### Tuning the lattice parameter a of PbSe (rock salt) by share of Se replaced by S

The question addressed is which share of Se replaced by S brings the lattice parameter a of PbSe (rock salt) to 5.850 Å, within 0.010 Å. Answers are obtained from LDA calculations carried out in Quantum ESPRESSO. Within this study, a crystal can be evaluated at 0, 25, 50, 75 and 100 % only.

The search begins at 50 %, where the result is 5.941 Å. The value is too high. Since one run alone does not indicate the direction, a further calculation is performed at 25 %. It yields 5.991 Å. The last two results, joined by a straight line, point to about 96 %. Calculation at the nearest available setting, 100 %, returns 5.846 Å. The target of 5.850 Å is thereby met within the tolerance, and the search stops here.